The search described here concerns the strain along [100] under uniaxial stress at which the uniaxial stress of Ga7AsP6 (Imm2) attains −2.1 GPa, allowing a deviation of 0.3 GPa. It relies on calculations with PBE, run in VASP. For this purpose, computations are limited to the values -2, -1, +1 and +2 %.

The first run, at +2 %, gives 2.4 GPa. It is known that more stretching needs more tensile stress. As the value at this stage is too high, the search proceeds to +1 %, which gives 1.2 GPa.

Drawing a straight line through the two most recent runs gives an estimate of about −1.8 %. Of the available settings, −2 % lies nearest, and the run there gives −2.7 GPa. The target is enclosed by the values obtained at −2 % and +1 %. A run at −1 %, situated between the two, produces −1.3 GPa. Although the results for the adjacent settings −2 % and −1 % enclose the target of −2.1 GPa, both lie outside the tolerance. Of the two, −2 % gives the closer value, −2.7 GPa. On a linear interpolation the target would be reached at about −1.6 %.